Target minimum direct gap for Pb2ClOF (Cmme): search over biaxial strain in the (001) plane

At which biaxial strain in the (001) plane does the minimum direct gap of Pb2ClOF (Cmme) come to 2.75 eV, within 0.01 eV? Calculations with PBE in CP2K are used to answer this. Calculations are available only at the following settings: 0, +0.8, +1.6 and +2.4 %.

At 0 %, the first run yields 2.68 eV. The first run used the extreme setting at one end of the available range, and its value was already too low. Only settings on one side of it could therefore raise the value, and the next run used +0.8 %, which gave 2.71 eV. A straight line through the last two runs reaches the target at about +1.87 %. The nearest available setting is +1.6 %, which gives 2.75 eV. This lies within the tolerance of the target value, and the search ends here.